For Al2BP3 (P3m1), the biaxial strain in the (0001) plane was varied to bring the band gap to 1.65 eV, within 0.02 eV. Each run was an HSE06 calculation in VASP. For the geometry, structures that had previously been relaxed with PBEsol were used. Because runs were possible at -2.4, -1.6, -0.8 and 0 % only, the search was restricted to this set of settings.

At −1.6 %, the first calculation gave 1.39 eV.

The value was below the target. Since one run could not show the direction, a second run was made at −0.8 %, which gave 1.54 eV.

The last two runs, joined by a straight line, pointed to about −0.21 %. Since the nearest available setting was 0 %, the run was made there. It gave 1.66 eV.

This was within the tolerance of the target, so the search ended.

Every calculation mentioned so far is shown in the table below, listed in the order in which it was run.

| strain (%) | band gap (eV) |
|---|---|
| −1.6 | 1.39 |
| −0.8 | 1.54 |
| 0 | 1.66 |